## Finding the pressure that gives GaSb (I-4m2) a chosen density

The pressure is varied until the density of GaSb (I-4m2), calculated with MACE-MPA-0 in MACE, lies within 0.010 g/cm³ of 6.708 g/cm³. The choice is limited to 0, 0.5, 1 and 1.5 GPa, since runs are possible only there.

At 1.5 GPa, the first run gives 6.848 g/cm³. The value so far is too high. Since pressure raises the density, the next setting is 1 GPa, which gives 6.777 g/cm³. Through the last two results, a straight line meets the target at about 0.51 GPa, so the next run is at 0.5 GPa. It gives 6.704 g/cm³. That lies close enough to the target of 6.708 g/cm³, and the search stops here.